The task is to find, among 13 crystals that contain tungsten, a crystal whose formation energy is −0.6785 eV/atom within 0.1000 eV/atom. Each candidate is calculated in turn with LDA, using SIESTA. Previous calculations supply the mean nearest-neighbour distance for all candidates. They are collected in the following table.

<table>
<tr><th>candidate</th><th>structure</th><th>mean nearest-neighbour distance (Å)</th></tr>
<tr><td>MgCdW2O8</td><td>P2</td><td>1.8868</td></tr>
<tr><td>TaWTe2S2</td><td>Pm</td><td>2.5230</td></tr>
<tr><td>WMo3Se8</td><td>P-6m2</td><td>2.5289</td></tr>
<tr><td>WMoO6</td><td>P4/nmm</td><td>1.8171</td></tr>
<tr><td>WMoSi2Ge2</td><td>Aem2</td><td>2.6129</td></tr>
<tr><td>WO3</td><td>Pbca</td><td>1.8089</td></tr>
<tr><td>HfTi2W3N6</td><td>P3m1</td><td>2.1497</td></tr>
<tr><td>NiW</td><td>R-3m</td><td>2.6171</td></tr>
<tr><td>V2WMoSi8</td><td>Cmm2</td><td>2.5367</td></tr>
<tr><td>Ba2MgWSe6</td><td>Fm-3m</td><td>2.6945</td></tr>
<tr><td>WSnSe4</td><td>P-6m2</td><td>2.6454</td></tr>
<tr><td>TaW</td><td>Cmmm</td><td>2.7398</td></tr>
<tr><td>WSiO4</td><td>Pnna</td><td>1.8215</td></tr>
</table>

Earlier results hold a useful trend for crystals that contain tungsten. Their formation energies mostly rise with their mean nearest-neighbour distances, so a larger mean nearest-neighbour distance points to a higher formation energy, and this guides the choice. We start with V2WMoSi8 and obtain −0.5223 eV/atom. Too high, so we move to a smaller mean nearest-neighbour distance. For TaWTe2S2, with 2.5230 Å, the result is −0.6784 eV/atom. The match is within the tolerance, so the search over crystals is complete.